Searching crystals of four elements for a specified shear modulus

Among 12 crystals of four elements, one with a shear modulus of 26.60 GPa to within 4.00 GPa is sought. Candidates are calculated one after another, using MACE-MPA-0 in MACE. For each candidate, the mean nearest-neighbour distance from earlier calculations is given in the following table.

```
candidate	structure	mean nearest-neighbour distance (Å)
Ga4SbAsP2	Cm	2.43
LuTlSeS	R3m	2.87
LiLaSn2O6	P4/mmm	2.19
BaCa2PbO	P4/mmm	2.76
Fe3Ni5PdPt3	Pmmm	2.56
Hf6AlSiC4	P-6m2	2.37
ZrTaCN	P3m1	2.24
WMoSi2C4	P3m1	1.92
La2LuYO6	Pm	2.29
BaZr2SnO6	Cmcm	2.22
Zr2Ru2AsP	P-6	2.57
Sr2YInSe5	Cmc2_1	2.80
```

Earlier results show that for crystals of four elements the shear modulus is mostly lower when the mean nearest-neighbour distance is larger. The choice of candidates follows this trend.

Starting with Zr2Ru2AsP, the calculated shear modulus is 89.56 GPa.

The result is too high. The next candidate therefore has a larger mean nearest-neighbour distance: LuTlSeS, at 2.87 Å, which gives 25.91 GPa.

The target of 26.60 GPa is met by LuTlSeS, which gives 25.91 GPa.